A screen of crystals of three elements for a desired bulk modulus

This section seeks, among 14 crystals of three elements, a crystal whose bulk modulus equals 39 GPa to within 6 GPa, with each candidate calculated in turn using WC as implemented in GPAW 26.7.0.

As a starting point, the table below collects the mean nearest-neighbour distance of each candidate, as obtained in earlier calculations.

```
candidate         structure  mean nearest-neighbour distance (Å)
Al3As2P                P3m1                                2.413
ScNiBi         half-Heusler                                2.671
Si2GeSn               P-4m2                                2.473
Sr2TeSe              P4/mmm                                3.210
MgTiO3     cubic perovskite                                2.062
Al3AsP2               I-4m2                                2.390
Sr3PbO                Pm-3m                                2.775
ScNiP          half-Heusler                                2.434
KTaO3      cubic perovskite                                2.161
GaB3Sb4               P-43m                                2.339
TiSiO4                F-43m                                1.661
ZrSiO4                F-43m                                1.686
LaAlGa                P-6m2                                2.790
AlInAs2               P-4m2                                2.510
```

For crystals of three elements, earlier results indicate that a larger mean nearest-neighbour distance mostly comes with a lower bulk modulus. This relation is used to direct the search. The search opens with Sr3PbO, for which the bulk modulus comes to 47 GPa. The result is too high, so a candidate with a larger mean nearest-neighbour distance is needed, and LaAlGa, at 2.790 Å, gives 69 GPa. Contrary to what the rule of thumb suggests, the value for LaAlGa lies further from the target, and the mean nearest-neighbour distance clearly does not account for everything. The search proceeds nonetheless. With the value too high, the next choice is Sr2TeSe, which has a larger mean nearest-neighbour distance of 3.210 Å and gives 40 GPa. With this result, the crystal in question is identified as the one that was sought, after three runs in total.